The goal is a mean nearest-neighbour distance of 2.532 Å for TaSeS (single layer), within 0.002 Å. The setting varied is the biaxial strain in its plane. Calculations use PBE in VASP 6.6.1. The available settings are limited to 0, +1, +2 and +4 %.

Run one uses 0 %. It yields 2.525 Å. The value so far is too low. Since stretching a crystal usually moves its atoms apart, the next setting is taken from the side this points to. That setting is +1 %. It gives 2.533 Å. This value lies within the tolerance. The search is complete after two runs.